Among 11 crystals that contain gallium, we look for one with a transverse speed of sound of 2.35 km/s, within 0.06 km/s. Each candidate is calculated in turn, using PET-OMAD-S in UPET 0.3.1.

The table below gives the known mean atomic mass of each candidate.

```
candidate   structure  mean atomic mass (u)
Ga3InAs2P2         Pm                    67
GaRh            P2_13                    86
ZnGaInSe4         I-4                    81
ScGa2Cu3O6       C2/m                    39
GaInF6            R-3                    37
GaIn2AsP2          Cc                    73
GaAgPtRu        F-43m                   118
ScAlGa           Imma                    47
Al4GaP5           R3m                    33
V3Ga3N8           P-6                    34
GaCuSeS            Cc                    61
```

In earlier results for crystals that contain gallium, candidates with a higher mean atomic mass have mostly had a lower transverse speed of sound, which points the search in a useful direction. We calculate GaInF6 first and obtain 2.48 km/s. The value exceeds the target, so we turn to a crystal with a higher mean atomic mass. For ScGa2Cu3O6, at 39 u, the result is 3.08 km/s. The result for ScGa2Cu3O6 moved away from the target, against the rule of thumb, so the mean atomic mass is evidently not all that counts. We continue the search. To bring the value down, we pick Ga3InAs2P2, whose mean atomic mass of 67 u is higher. This yields 2.72 km/s. The linear estimate from the last two results places the target near a mean atomic mass of 96 u. The closest remaining candidate is GaRh, at 86 u, which yields 2.32 km/s. So this crystal is the answer, matching 2.35 km/s closely enough.